### Tuning Al3GaAs3P (Cm) to a chosen volume per atom by varying the strain along [010] under uniaxial stress

We want to find the strain along [010] under uniaxial stress that brings the volume per atom of Al3GaAs3P (Cm) to 23.33 Å³, give or take 0.01 Å³, using PBE in SIESTA. Runs can be done at -0.8, 0, +0.8 and +1.6 %, but not at any setting in between or beyond.

The first run, at 0 %, gives 23.14 Å³. The current result is too low. Given that stretching a crystal usually gives it more volume, the setting +0.8 % is the sensible next step, and it yields 23.24 Å³. Drawing a straight line through the last two points puts the target near +1.52 %, so we run at +1.6 %, the closest setting available, and get 23.33 Å³. That is close enough to the target of 23.33 Å³, so the search ends after three runs.